# The mean nearest-neighbour distance of InNi2SbO6 (R3) as a function of biaxial strain in the (0001) plane: work so far

The question for InNi2SbO6 (R3) is at which biaxial strain in the (0001) plane its mean nearest-neighbour distance reaches 2.0020 Å, within 0.0010 Å. We answer it with PBEsol calculations in VASP. The available settings are -3, -2, -1 and 0 %, and any answer must come from this list.

A first run at 0 % yields 2.0186 Å. Our current value was too high. Physics helps here: stretching a crystal usually moves its atoms apart. That fixes the side of the next setting, −1 %, and the run there gave 2.0099 Å. Drawing a straight line through the last two results puts the target at roughly −1.9 %. The next run was therefore at −2 %, the nearest available setting, and gives 2.0019 Å. We stop here. At −2 % the result is 2.0019 Å, close enough to 2.0020 Å, and three runs were needed.

Here is the full list of runs described in this section, in the order in which they were carried out.

```
strain (%)  mean nearest-neighbour distance (Å)
0                                        2.0186
−1                                       2.0099
−2                                       2.0019
```